### Screening crystals that contain copper for a target maximum zone-centre phonon frequency without LO shift

Calculations with PBE in CP2K 2026.2, one candidate at a time, are used to find which of 14 crystals that contain copper has a maximum zone-centre phonon frequency without LO shift of 313 cm⁻¹, allowing 20 cm⁻¹.

The table below gathers the mean nearest-neighbour distance of each candidate, taken from earlier calculations.

| candidate | mean nearest-neighbour distance (Å) |
|---|---|
| Al2CuIr (P4/mmm) | 2.5959 |
| LiCuIBr (R3m) | 2.5657 |
| CuAuSn2 (P-3m1) | 2.7301 |
| HfZnCu2Se4 (I-42m) | 2.4738 |
| CuRhO2 (R-3m) | 1.9200 |
| AlCuIr (half-Heusler) | 2.4695 |
| AlCu3 (P4/mmm) | 2.6094 |
| CuMo (P4/mmm) | 2.5966 |
| CuWO3 (cubic perovskite) | 2.0998 |
| Y2CuS4 (I4/mmm) | 2.4600 |
| YCu2PS2 (I4/mmm) | 2.4872 |
| AlCoCu (Pmmm) | 2.4016 |
| CuAuSn2 (P-6m2) | 2.7031 |
| Al2Cu (antifluorite) | 2.5080 |

The choice is guided by a trend seen in earlier results for crystals that contain copper: those with a larger mean nearest-neighbour distance mostly have a lower maximum zone-centre phonon frequency without LO shift.

For CuRhO2, the first crystal tried, the result is 653 cm⁻¹.

That is too high, so the next candidate should have a larger mean nearest-neighbour distance: AlCoCu, with 2.4016 Å. It gives 411 cm⁻¹.

Following a straight line through the last two points leads to a mean nearest-neighbour distance of about 2.5966 Å. The best match left is CuMo, with 2.5966 Å, and the calculation returns 243 cm⁻¹.

Drawing a straight line through the two latest results suggests a mean nearest-neighbour distance of roughly 2.5154 Å. The nearest remaining candidate is Al2Cu, at 2.5080 Å, which yields 274 cm⁻¹.

Joining the last two results with a straight line points to a mean nearest-neighbour distance of about 2.3965 Å. Among those still untried, Y2CuS4 (2.4600 Å) is nearest, and its result is 470 cm⁻¹.

Since the value is above the target, the search moves to a crystal with a larger mean nearest-neighbour distance, namely YCu2PS2 (2.4872 Å), which gives 312 cm⁻¹.

With that, the target of 313 cm⁻¹ is met within the tolerance, and the search has found its crystal after six runs.